## Solution sheet: biaxial strain in its plane and the mean nearest-neighbour distance of ZrHfSe4 (single layer)

For ZrHfSe4 (single layer), the mean nearest-neighbour distance should be 2.6897 Å, within 0.0010 Å. Which biaxial strain in its plane gives this? PET-MAD-S 1.6 calculations in UPET 0.3.1 are used to find out. The choice of setting is limited to 0, +1, +2 and +3 %.

Start at 0 %. The result is 2.6747 Å. The current value is too low. Physics tells us that stretching a crystal usually moves its atoms apart. This points to +2 %, which gives 2.6897 Å. The value lies within the tolerance, so we stop.